Which of 11 crystals that contain gadolinium has an elastic constant C33 of 197 GPa, within 6 GPa? To find out, I calculated the elastic constant C33 of the candidates one at a time with MACE-MPA-0 in MACE. The table below lists the formation energy of each candidate, as known from earlier calculations.

| candidate | structure | formation energy (eV/atom) |
|---|---|---|
| Gd2O3 | P-3m1 | -3.588 |
| GdYSi4 | I-4m2 | -0.577 |
| GdAgS2 | R3m | -1.111 |
| LiGdSO | P4/nmm | -2.472 |
| SmGd | NiAs type | -0.006 |
| CaGdCuO4 | I4mm | -2.352 |
| LaGd3O6 | P3m1 | -3.579 |
| GdTlTeSe | R3m | -1.248 |
| GdSeS | P4/nmm | -1.706 |
| GdLuO3 | P-3m1 | -3.667 |
| GdTiSO2 | P4/mmm | -2.519 |

Earlier results for crystals that contain gadolinium show that those with a higher formation energy mostly have a lower elastic constant C33. I used this to guide the choice of candidates.

The first candidate was GdTiSO2, for which the elastic constant C33 came out as 176 GPa. As the value was too low, I moved to Gd2O3, whose formation energy of -3.588 eV/atom is lower. It gave 166 GPa. With Gd2O3 the result moved the wrong way, contrary to expectation from the formation energy. Other factors evidently play a part, and I carried on with the search. To bring the value up, the next crystal needed a lower formation energy. I took GdLuO3, with -3.667 eV/atom, and the result was 196 GPa. This is the crystal sought. The search took three runs in total.